The task is to find the pressure at which Hf3Nb3C4 (P3m1) has a density of states near the Fermi level of 0.538 states/eV per atom, within 0.004 states/eV per atom, using SCAN in VASP 6.6.1. The crystal structures come from an earlier relaxation with r2SCAN. The choice is limited to 0, 4, 8, 12 and 16 GPa, since runs are possible only there.

Starting at 0 GPa, the value is 0.590 states/eV per atom.

At the first setting, which lies at one end of those available, the value is too high. It follows that the next candidate is 8 GPa. This run gives 0.538 states/eV per atom.

The result is within the tolerance, and no further run is needed.